For Ga3TeSeS (single layer), the biaxial strain in its plane is varied until the mean nearest-neighbour distance comes within 0.001 Å of 2.431 Å. All runs use r2SCAN in VASP 6.6.1. Only 0, +0.75, +1.5 and +3 % can be used as settings.

The first calculation is done at +3 %. It gives 2.457 Å. A value that is too high calls for a change of setting. It is known that stretching a crystal usually moves its atoms apart. This points to +0.75 %. With +0.75 %, the value is 2.438 Å. A straight line through the last two runs reaches the target at about -0.08 %. The nearest available setting is 0 %. It gives 2.431 Å. This is within the tolerance of the target. The search ends.